# Finding the biaxial strain in the (110) plane at which BaSrHfTiO6 (I-4) reaches a target in-plane stress

This search varies the biaxial strain in the (110) plane for BaSrHfTiO6 (I-4) until its in-plane stress comes within 0.70 GPa of −8.75 GPa. Each run uses PBEsol in VASP. Runs are possible only at -2, -1, +1 and +2 %.

We start at +1 % and get 3.55 GPa.

The value so far is too high. Since more stretching needs more tensile stress, the next run uses −2 %. It gives −8.43 GPa.

That is within the tolerance. The search ends after two runs.